# Search for a target net spin moment per atom among crystals that contain cobalt

Calculations with PBEsol in SIESTA were used to find which of 11 crystals that contain cobalt has a net spin moment per atom of 0.344 μB, within 0.080 μB. We calculated one candidate at a time. The calculations used structures that had previously been relaxed with PBE.

For each candidate, the density of states near the Fermi level has been calculated previously. The values are collected below.

```
candidate            DOS within 0.2 eV of the Fermi level (states/eV per atom)
VFeCoSi (F-43m)                                                           0.53
TiNbAl2Co4 (P4/mmm)                                                       0.51
Fe3Co2Ni (P4/mmm)                                                         1.05
CoPd (WC type)                                                            1.08
CoNiO2 (R-3m)                                                             0.68
TiVMnCo (P4mm)                                                            0.90
Co2Au3 (R-3m)                                                             1.16
Al2CoCu (P4/mmm)                                                          0.46
FeCo3Ni3Pt (P4mm)                                                         1.13
FeCo (P2_1/m)                                                             0.88
CoCu (WC type)                                                            1.05
```

In earlier results for crystals that contain cobalt, crystals whose density of states near the Fermi level is higher mostly have a larger net spin moment per atom. We rely on this trend when selecting candidates.

We started with FeCo3Ni3Pt, which gave 1.271 μB.

To lower the result, the next candidate needed a lower density of states near the Fermi level. FeCo, with 0.88 states/eV per atom, gave 2.201 μB.

With FeCo, the result moved away from the target. This shows that the density of states near the Fermi level is not the whole story. To lower the result, the next candidate needed a lower density of states near the Fermi level. Al2CoCu, with 0.46 states/eV per atom, gave 0.075 μB.

A linear estimate based on the last two results points to a density of states near the Fermi level of about 0.51 states/eV per atom. The next candidate was therefore TiNbAl2Co4, at 0.51 states/eV per atom, which gave 0.363 μB.

It is therefore the crystal that was looked for. The search required four runs.